### Looking through crystals of space group I-4m2 for the right mean nearest-neighbour distance

Among 12 crystals of space group I-4m2, we are looking for a mean nearest-neighbour distance of 2.893 Å, within 0.040 Å, calculating one candidate after another with optB88-vdW in CP2K.

Here is the mean atomic mass of each candidate, which we already know:

```
candidate,mean atomic mass (u)
Ga2In3As5,85.85
TlAuSe2,139.82
YSc2InN4,43.71
LuScAs2O8,41.48
GeBi2Te4,143.00
In3As2P,87.55
Al2GaAs3,58.08
KNbCl6,43.09
AlGa4P5,46.07
LiIn2BiS2,84.95
AlGa2As2P,57.87
Ti2CO2,27.95
```

For crystals of space group I-4m2, past results suggest that a larger mean nearest-neighbour distance usually comes with a higher mean atomic mass. We pick candidates with that in mind.

Our first calculation, for Ti2CO2, gives 1.884 Å. The result is below the target, so the next pick has a higher mean atomic mass. That is TlAuSe2, with 139.82 u, and it gives 2.756 Å. To bring the value up to the target, we chose a crystal with a higher mean atomic mass, namely GeBi2Te4 at 143.00 u. The result is 3.098 Å. After three runs, we have not found the crystal we were looking for. The results and the search rule point to a mean atomic mass between 139.82 u and 143.00 u, aiming at 2.893 Å, yet no candidate left to try has a value there. Of everything computed, TlAuSe2 came closest with 2.756 Å.